**Strain along [100] under uniaxial stress required for a target density in InAlN2 (Cm)**

The question addressed is at which strain along [100] under uniaxial stress the density of InAlN2 (Cm) comes to 5.592 g/cm³, within 0.007 g/cm³. It is answered with LDA calculations in VASP 6.6.1. Runs are restricted to -3, -1.5, 0, +1.5 and +3 %.

A first run is made at 0 % and gives 5.626 g/cm³. The value obtained so far is too high. Since stretching a crystal usually lowers its density, +3 % was run next, and 5.555 g/cm³ was obtained. From a straight line through the two most recent results, the target is expected near +1.4 %. At +1.5 %, the closest available setting, 5.590 g/cm³ is obtained. The tolerance is met, and the search is concluded after three runs.